We search 9 crystals that contain sulfur for a crystal with a mean nearest-neighbour distance of 2.57 Å, accepting deviations up to 0.03 Å. Each candidate is calculated separately with PET-OMAD-S in UPET.

Already available for every candidate is the mean atomic mass, listed in the following table.

| candidate | structure | mean atomic mass (u) |
|---|---|---|
| Cu3PS4 | Pc | 43.7 |
| Zn3Be2Hg3S8 | P3m1 | 67.0 |
| MgS2 | Pa-3 | 29.5 |
| NiS | rock salt | 45.4 |
| CdHg3Se2S2 | P3m1 | 117.0 |
| Li3AuS2 | Ibam | 47.0 |
| Sc2GeSe2S2 | Imm2 | 54.9 |
| Pb2SeS | P4/nmm | 131.4 |
| SnPb2Te2S | P-3m1 | 136.7 |

Among crystals that contain sulfur, a higher mean atomic mass has in earlier results mostly gone together with a larger mean nearest-neighbour distance. The search uses this to decide which candidate to try.

We begin with Zn3Be2Hg3S8, and the calculation gives 2.28 Å. Because the last result is too low, we move to CdHg3Se2S2, whose mean atomic mass of 117.0 u is higher. The calculation yields 2.56 Å. This lies within the tolerance around the target of 2.57 Å, so this crystal is the one sought, found after two runs.